Using PBEsol in SIESTA 5.4.2, we calculate the effective electron mass of one candidate after another from 14 crystals of three elements until one comes within 0.04 mₑ of 1.07 mₑ.

Previous calculations provide the minimum direct gap of each candidate, and the table below gathers them together.

```json
[
  {"candidate": "Al2Ga3As5", "structure": "I-4m2", "minimum direct gap (eV)": 1.0},
  {"candidate": "CsYTe2", "structure": "R-3m", "minimum direct gap (eV)": 1.9},
  {"candidate": "GaAl3N4", "structure": "Pm", "minimum direct gap (eV)": 3.6},
  {"candidate": "Al4Sb3As", "structure": "P-43m", "minimum direct gap (eV)": 0.9},
  {"candidate": "Pb2SeS", "structure": "P-4m2", "minimum direct gap (eV)": 0.9},
  {"candidate": "TlPbBr3", "structure": "cubic perovskite", "minimum direct gap (eV)": 1.4},
  {"candidate": "Zn5CdS6", "structure": "R3m", "minimum direct gap (eV)": 1.7},
  {"candidate": "ScH2F", "structure": "P4/mmm", "minimum direct gap (eV)": 2.0},
  {"candidate": "Ba2PBr", "structure": "R-3m", "minimum direct gap (eV)": 1.4},
  {"candidate": "Ga5As4P", "structure": "R3m", "minimum direct gap (eV)": 0.6},
  {"candidate": "AlGa2Sb3", "structure": "I-4m2", "minimum direct gap (eV)": 0.4},
  {"candidate": "Mg2TeSe", "structure": "P-6m2", "minimum direct gap (eV)": 1.4},
  {"candidate": "La2I3Br3", "structure": "P-6", "minimum direct gap (eV)": 2.5},
  {"candidate": "MgZnO2", "structure": "Pm", "minimum direct gap (eV)": 1.7}
]
```

For crystals of three elements, previous results indicate that the effective electron mass is mostly larger where the minimum direct gap is larger. The search makes use of this when choosing the next crystal.

First, TlPbBr3 is calculated, giving 0.18 mₑ. The result is below the target. We therefore move to a larger minimum direct gap and take La2I3Br3 (2.5 eV), which gives 1.79 mₑ. From the last two results, a straight line suggests a minimum direct gap of about 2.0 eV. The remaining candidate closest to this is ScH2F (2.0 eV), giving 0.96 mₑ. At this point the search stops. To fit, a crystal would need a minimum direct gap somewhere between 2.0 eV and 2.5 eV, as the rule behind the search and the values obtained so far suggest. None of the untried candidates has a minimum direct gap in that interval. The nearest value was 0.96 mₑ, for ScH2F.